Finding a crystal with the right net spin moment per atom among crystals of space group R-3m that contain carbon

Our goal is to find, among 12 crystals of space group R-3m that contain carbon, a crystal with a net spin moment per atom of 0.402 μB, to within 0.100 μB. The net spin moment per atom is calculated with PBE+U in VASP 6.6.1, one candidate at a time. We start from what earlier calculations tell us about the volume per atom of each candidate:

| candidate | volume per atom (Å³) |
|---|---|
| Gd2Y2Fe3C6 | 14.7 |
| Gd2Mn17C3 | 12.1 |
| Eu4Fe3C6 | 14.4 |
| SrMnC2O6 | 12.7 |
| Eu2Mn15Ga2C3 | 12.8 |
| Gd5Mn2C6 | 15.4 |
| EuOs12C6 | 12.8 |
| Eu3Pd7C2 | 17.6 |
| Eu3Pt7C2 | 17.4 |
| GdFe12C6 | 9.4 |
| Eu5Co2C6 | 17.6 |
| Gd2Fe17C3 | 12.3 |

Earlier results for crystals of space group R-3m that contain carbon show that those with a larger volume per atom mostly have a larger net spin moment per atom, and we use this to guide the choice.

First up is Gd2Y2Fe3C6, with a net spin moment per atom of 0.623 μB. The result exceeds the target. The next choice, Eu4Fe3C6, has a smaller volume per atom of 14.4 Å³ and gives 1.970 μB. With Eu4Fe3C6 we actually got further from the target, which the rule of thumb didn't predict. Clearly the volume per atom doesn't decide everything. Since the value is too high, we move to a smaller volume per atom. The candidate is GdFe12C6 (9.4 Å³), which gives 0.360 μB. That settles it: this is the crystal we were looking for, found after three runs.